Among 9 crystals that contain indium, we look for one whose band gap is 0.829 eV, give or take 0.050 eV, using PBE+D3(BJ) in GPAW to calculate one candidate after another.

Earlier calculations supply one number per candidate, the mean nearest-neighbour distance:

```json
[
  {"candidate": "ScIn2AsP2", "structure": "P-6m2", "mean nearest-neighbour distance (Å)": 2.56},
  {"candidate": "AlInO3", "structure": "P6_3/mmc", "mean nearest-neighbour distance (Å)": 1.95},
  {"candidate": "LiInPCl", "structure": "R3m", "mean nearest-neighbour distance (Å)": 2.47},
  {"candidate": "VInN2Cl2", "structure": "Cm", "mean nearest-neighbour distance (Å)": 2.07},
  {"candidate": "In2Se3", "structure": "Pnma", "mean nearest-neighbour distance (Å)": 2.61},
  {"candidate": "Zn3In2O6", "structure": "P3m1", "mean nearest-neighbour distance (Å)": 2.01},
  {"candidate": "GaIn3S4", "structure": "Cm", "mean nearest-neighbour distance (Å)": 2.46},
  {"candidate": "AlGaIn2P4", "structure": "Pm", "mean nearest-neighbour distance (Å)": 2.41},
  {"candidate": "GaIn2Sb2As", "structure": "P3m1", "mean nearest-neighbour distance (Å)": 2.66}
]
```

Among crystals that contain indium, a larger mean nearest-neighbour distance has mostly gone with a smaller band gap in earlier results, and the search uses this to pick candidates.

1. First up is VInN2Cl2, which gives 1.366 eV.
2. Since the result is too high, the search turns to AlGaIn2P4, whose mean nearest-neighbour distance is larger at 2.41 Å. Its result is 1.306 eV.
3. The result lies above the target. We move to a crystal with a larger mean nearest-neighbour distance, In2Se3 (2.61 Å), and get 0.807 eV.

That matches the target of 0.829 eV within the tolerance, so the search ends with this crystal.